The question is at which biaxial strain in the (10-10) plane the minimum optical phonon frequency of PtIr (R-3m) reaches 116.69 cm⁻¹, within 1.00 cm⁻¹. I approached it with PBEsol calculations in VASP. Runs are possible at -1.5, 0, +1.5 and +3 % and at no other settings.

At 0 %, the calculation gives 111.75 cm⁻¹. That is too low, and a single run does not show which way to go, so the next run was at +3 %. It gave 94.86 cm⁻¹.

A straight line through the last two runs reaches the target at about -0.9 %. The nearest available setting is -1.5 %, which gave 117.01 cm⁻¹. This meets the target within the tolerance. The search is complete after three runs.